Here, 9 crystals that contain boron are candidates, and the task is to find one whose mean nearest-neighbour distance is 2.0768 Å, within 0.0200 Å. Mean nearest-neighbour distance is calculated for each in turn with LDA in GPAW. The mean atomic mass of each candidate is already known and is listed below.

```
candidate            mean atomic mass (u)
Al2In4B2Sb3As5 (Pm)                    80
Al3InB2N6 (P3m1)                       25
YB2C2 (P4/mbm)                         27
B3P2N (Cmcm)                           18
GaBAs2 (P-4m2)                         58
AlBAsN (P3m1)                          32
Co2B (I4/mcm)                          43
ScB2 (P6/mmm)                          22
LuYCo6B4 (P6/mmm)                      55
```

For crystals that contain boron, earlier results indicate that the mean nearest-neighbour distance is mostly larger where the mean atomic mass is higher, which informs the choice of candidate.

The first candidate is GaBAs2, with a mean nearest-neighbour distance of 2.1942 Å. Too high. Next comes Co2B, whose mean atomic mass is lower at 43 u, and it gives 2.0817 Å. With the target of 2.0768 Å met within the tolerance, this crystal is the one that was looked for.